Searching crystals that contain lithium for a set bulk modulus

Of 10 crystals that contain lithium, we looked for one with a bulk modulus of 31 GPa to within 2 GPa, calculating the bulk modulus with PBEsol in SIESTA for one candidate at a time. Earlier calculations had given the mean nearest-neighbour distance for every candidate, as listed below.

```
candidate	mean nearest-neighbour distance (Å)
Li4Zn4SbP3 (P-43m)	2.512
LiCuPt (Imma)	2.592
Li2AlPTe (P4/mmm)	2.536
LiMg2 (P-62m)	3.084
LiSbTe2 (R-3m)	3.012
Li4Mg4BiAs3 (P-43m)	2.725
LiInTe2 (I-42d)	2.758
LiH (rock salt)	2.000
NaLi2P (Heusler)	2.702
LiBi (P4/mmm)	3.170
```

In earlier results for crystals that contain lithium, the bulk modulus was mostly lower when the mean nearest-neighbour distance was larger. The candidates were chosen with this in mind.

1. The bulk modulus of LiCuPt, the first candidate, was 123 GPa.
2. This was too high, so the next candidate had a larger mean nearest-neighbour distance: LiMg2, at 3.084 Å. It gave 30 GPa.

With this result the crystal was identified, and the search was complete.